We search 13 oxygen vacancies in crystals that contain oxygen for one with a defect formation energy of 6.53 eV to within 0.10 eV, computing each candidate in turn with PBE in CP2K.

Previous calculations provide the following values of maximum shift of a host atom for the candidates:

| candidate | crystal structure | defect | max. shift of a host atom (Å) |
|---|---|---|---|
| Zr2HfTiO8 | I-4 | O vacancy (4-fold site), cell of 23 atoms | 0.2 |
| BaZrO3 | Cmmm | O vacancy (site 2 of 2), +1.2% biaxial strain in the (110) plane, cell of 29 atoms | 0.0 |
| LiTi2BiO6 | Pmm2 | O vacancy (next to 2 Ti), cell of 29 atoms | 0.4 |
| HfO2 | I4_1/amd | O vacancy, cell of 29 atoms | 0.0 |
| SrCaRu2O6 | Amm2 | O vacancy (site 2 of 4), cell of 29 atoms | 0.1 |
| HfSiO4 | F-43m | O vacancy, cell of 23 atoms | 0.3 |
| SiGeSn2O8 | Cmm2 | O vacancy (site 1 of 4), cell of 23 atoms | 0.5 |
| Hf3TiO8 | I-42m | O vacancy (4-fold site), cell of 23 atoms | 0.2 |
| YAuO2 | P6_3/mmc | O vacancy, −1.5% biaxial strain in the (0001) plane, cell of 31 atoms | 0.8 |
| LaTaO4 | Cmc2_1 | O vacancy (site 2 of 4), cell of 23 atoms | 0.3 |
| HfSiSn2O8 | Cmm2 | O vacancy (site 1 of 4), cell of 23 atoms | 0.4 |
| Cd2WMoO8 | P2 | O vacancy (site 4 of 4), cell of 23 atoms | 0.8 |
| ReTcO6 | P4/mmm | O vacancy (next to 2 Re), cell of 31 atoms | 0.2 |

Earlier results for oxygen vacancies in crystals that contain oxygen show that a larger maximum shift of a host atom mostly goes with a lower defect formation energy, which guides the choice of candidates.

First, the O vacancy in SrCaRu2O6 is calculated, yielding 3.83 eV.

To raise the result, the search moves to a smaller maximum shift of a host atom with the O vacancy in BaZrO3 (0.0 Å), which gives 6.49 eV.

After two runs, this crystal is identified as the one sought.